### Finding a target density among crystals of space group P-6m2

The task is to find a crystal with a density of 6.098 g/cm³, within 0.100 g/cm³. There are 10 crystals of space group P-6m2 to choose from. We calculate them one by one with r2SCAN+rVV10 in VASP 6.6.1. Each candidate's mean atomic mass is known in advance. It is listed below.

| candidate | mean atomic mass (u) |
|---|---|
| TaPt2MoSe8 | 108.24 |
| MoTeS | 85.20 |
| VMoP2Br2 | 61.44 |
| ReTeS | 115.29 |
| Ga2BrN | 58.34 |
| GaSe | 74.35 |
| CdGeSe2 | 85.75 |
| ZrMoS4 | 52.57 |
| TaWS4 | 82.17 |
| GeSnTeSe | 99.48 |

For crystals of space group P-6m2, earlier results link mean atomic mass and density. Where the mean atomic mass is higher, the density is mostly higher too. This helps us pick candidates.

The first candidate is GeSnTeSe. Its density comes out as 4.812 g/cm³. This lies below the target. So we move to a higher mean atomic mass. ReTeS has 115.29 u and gives 8.957 g/cm³. The straight line through the last two results reaches the target at a mean atomic mass of about 104.39 u, and TaPt2MoSe8 (108.24 u) is closest among those left. It gives 8.325 g/cm³. After three runs, the search stops. The results and the search rule point to a mean atomic mass between 99.48 u and 108.24 u. None of the remaining candidates lies there. The nearest value came from GeSnTeSe: 4.812 g/cm³.